# The mean nearest-neighbour distance of ScInCdO4 (R3m) as a function of pressure

We search for the pressure that brings the mean nearest-neighbour distance of ScInCdO4 (R3m) to 2.069 Å, with a tolerance of 0.002 Å. Each run uses PBEsol in the unnamed plane-wave code. The choice of settings is limited to 0, 2.5, 5, 7.5 and 10 GPa.

Starting at 0 GPa gives 2.104 Å.

So far the result is too high. We know that pressure usually brings the atoms closer together. This points to 2.5 GPa as the next setting, which gives 2.092 Å.

From the last two runs, a linear estimate gives roughly 7.3 GPa. The nearest setting is 7.5 GPa, with a result of 2.070 Å.

The deviation from the target of 2.069 Å is within the tolerance, so no further runs are needed.